Among 10 single layers that contain tellurium, a crystal with a maximum atomic spin moment of 2.0 μB, to within 0.1 μB, was sought. Candidates were calculated one after another with PBE, using GPAW. The crystal structures had been relaxed beforehand with PBEsol.

The table below gives the density of states near the Fermi level of every candidate, as known from previous calculations.

```json
[
  {"candidate": "VTeSe", "DOS within 0.2 eV of the Fermi level (states/eV per atom)": 0.301},
  {"candidate": "VFeTe2S2", "DOS within 0.2 eV of the Fermi level (states/eV per atom)": 0.421},
  {"candidate": "CrWGe2Te6", "DOS within 0.2 eV of the Fermi level (states/eV per atom)": 0.465},
  {"candidate": "HfVTe2Se2", "DOS within 0.2 eV of the Fermi level (states/eV per atom)": 0.478},
  {"candidate": "MoGeTe3", "DOS within 0.2 eV of the Fermi level (states/eV per atom)": 0.520},
  {"candidate": "CoBi2Te4", "DOS within 0.2 eV of the Fermi level (states/eV per atom)": 0.384},
  {"candidate": "FeRuTeC", "DOS within 0.2 eV of the Fermi level (states/eV per atom)": 0.805},
  {"candidate": "NbVTe4", "DOS within 0.2 eV of the Fermi level (states/eV per atom)": 0.510},
  {"candidate": "CrWSn2Te6", "DOS within 0.2 eV of the Fermi level (states/eV per atom)": 0.752},
  {"candidate": "MnFeTe2", "DOS within 0.2 eV of the Fermi level (states/eV per atom)": 0.609}
]
```

Among single layers that contain tellurium, a higher density of states near the Fermi level had been found mostly to go with a larger maximum atomic spin moment in earlier results. The search made use of this trend.

1. The first candidate was VTeSe, whose maximum atomic spin moment came out as 0.9 μB.
2. Being too low, the result led to the choice of NbVTe4, a crystal with a higher density of states near the Fermi level of 0.510 states/eV per atom, which yielded 1.1 μB.
3. As the value fell short of the target, the next candidate was CrWSn2Te6, whose density of states near the Fermi level was higher at 0.752 states/eV per atom. The result was 2.7 μB.
4. A straight line through the last two results put the target at a density of states near the Fermi level of about 0.646 states/eV per atom. Of the candidates left, MnFeTe2 came nearest, at 0.609 states/eV per atom, and it gave 2.0 μB.

This result identified the crystal that had been sought, after four runs.